Looking for a Drude plasma energy of 2.786 eV within 0.040 eV among 9 crystals of space group Imma, calculating one candidate at a time with r2SCAN in the unnamed code.

Below is the volume per atom per candidate, as found in earlier calculations.

| candidate | volume per atom (Å³) |
|---|---|
| AlCuW | 13.332 |
| TiAlCu | 14.471 |
| TiMoN | 11.984 |
| LaIn2 | 28.462 |
| AlCuMo | 13.451 |
| TaAlCu | 14.316 |
| BaIn2 | 32.611 |
| WMoN | 12.129 |
| VMoN | 11.169 |

Earlier work on crystals of space group Imma suggests a rule of thumb: where the volume per atom is larger, the Drude plasma energy is mostly lower. We follow it here.

1. First candidate: TiAlCu, with a Drude plasma energy of 3.788 eV.
2. Since the value exceeds the target, the next candidate is LaIn2, whose volume per atom is larger at 28.462 Å³. Its result is 2.778 eV.

This one fits 2.786 eV within the tolerance, so the search ends here after two runs.